Which of 14 crystals of three elements has a mean nearest-neighbour distance of 2.3456 Å, within 0.0200 Å? The mean nearest-neighbour distance is calculated with LDA in SIESTA, one candidate at a time. The mean atomic mass of each candidate is already known:

| candidate | mean atomic mass (u) |
|---|---|
| TaCo2Rh (P4/mmm) | 100 |
| ZrCu2P2 (P-3m1) | 56 |
| Si3GeO8 (C2/m) | 24 |
| ScAlCu2 (Heusler) | 50 |
| Li2GeTe3 (Imm2) | 78 |
| Cd3Se2S (Cmc2_1) | 88 |
| PdPtTe2 (C2/m) | 139 |
| KMgF3 (cubic perovskite) | 24 |
| SiGe6Pb (Amm2) | 84 |
| CdHg2S3 (P3m1) | 102 |
| ScAlN2 (R-3m) | 25 |
| MoSiGe (P4mm) | 66 |
| SnPbAs2 (R3m) | 119 |
| W4Te3Se5 (P3m1) | 126 |

The choice is guided by earlier results for crystals of three elements: where the mean atomic mass is higher, the mean nearest-neighbour distance is mostly larger as well.

1. For PdPtTe2, the first candidate, the mean nearest-neighbour distance comes out as 2.6092 Å.
2. That is too high, so the next candidate has a lower mean atomic mass: TaCo2Rh, at 100 u. It gives 2.5761 Å.
3. Since the value is too high, ZrCu2P2 is tried next for its lower mean atomic mass of 56 u. It gives 2.3432 Å.

A match. Search finished after three runs.